Out of 11 crystals of space group I-42m, we wanted the one whose band gap is 3.615 eV, give or take 0.100 eV. Each candidate was calculated in turn with r2SCAN, using VASP 6.6.1. Before these calculations, the structures were relaxed with PBEsol, which is a different method from the one used for the values here. Before starting, we already had the mean atomic mass for all candidates, given in the following table.

| candidate | mean atomic mass (u) |
|---|---|
| NiPb3P4 | 100.52 |
| CdCu2GeSe4 | 78.50 |
| CdCu2SiTe4 | 97.25 |
| SrHfAl2O6 | 41.61 |
| LiHf2BiO6 | 66.89 |
| KHf2BiO6 | 70.11 |
| NaHf2BiO6 | 68.49 |
| Al2GaBN4 | 23.82 |
| MgHg3Te4 | 142.06 |
| Zn2SeS | 60.45 |
| MnCu2SnS4 | 53.62 |

The choice is guided by earlier results for crystals of space group I-42m: in those, a higher mean atomic mass mostly came with a smaller band gap. The first candidate is CdCu2SiTe4, and its band gap comes out at 0.735 eV. Since the value falls short, the next candidate is Al2GaBN4, whose mean atomic mass of 23.82 u is lower. The result is 3.619 eV. That is close enough to 3.615 eV, so the search stops with this crystal.